Adjusting pressure to reach a set mean nearest-neighbour distance for Sc2Al2GaInN6 (C2)

Runs with PBEsol in VASP are used to locate the pressure at which the mean nearest-neighbour distance of Sc2Al2GaInN6 (C2) equals 2.0697 Å, within 0.0020 Å. Only the following settings are open for runs: 0, 4, 8 and 16 GPa.

At 16 GPa the first run gives 2.0510 Å.

So far the value is too low. The next run uses 8 GPa, chosen because pressure usually brings the atoms closer together. It gives 2.0692 Å. The target was 2.0697 Å, and this result is within tolerance. Done.